# Searching crystals that contain lutetium for a target maximum zone-centre phonon frequency without LO shift

Which of 12 crystals that contain lutetium has a maximum zone-centre phonon frequency without LO shift of 631 cm⁻¹, within 20 cm⁻¹? The maximum zone-centre phonon frequency without LO shift is calculated with PET-OMat-S in UPET for one candidate at a time.

The mean nearest-neighbour distance of each candidate is known from earlier calculations and is listed below.

```
candidate              mean nearest-neighbour distance (Å)
RbKLu2S4 (C2/m)                                       2.84
LuGa3 (Cu3Au type)                                    2.99
LuMnRh2 (Heusler)                                     2.77
SrLuFe2O5 (P4/mmm)                                    2.11
LuNiSb (half-Heusler)                                 2.71
K3LuI6 (Fm-3m)                                        3.30
CsLu2AsC (P4mm)                                       2.68
LuSc2N3 (P-3m1)                                       2.29
Cs2LuAuI6 (P4/mmm)                                    3.15
Lu2Al8Co (P4/mmm)                                     2.73
Lu2Fe3Si5 (Ibam)                                      2.41
LuMgAl3In3 (P-4m2)                                    3.05
```

Since earlier results for crystals that contain lutetium show a larger mean nearest-neighbour distance mostly going with a lower maximum zone-centre phonon frequency without LO shift, the candidates are chosen accordingly.

1. Calculated first, LuNiSb gives 187 cm⁻¹.
2. Too low a result calls for a smaller mean nearest-neighbour distance, and LuSc2N3, with 2.29 Å, gives 625 cm⁻¹.

Since this is within the tolerance of the target value, this crystal is the one that was looked for, found after two runs.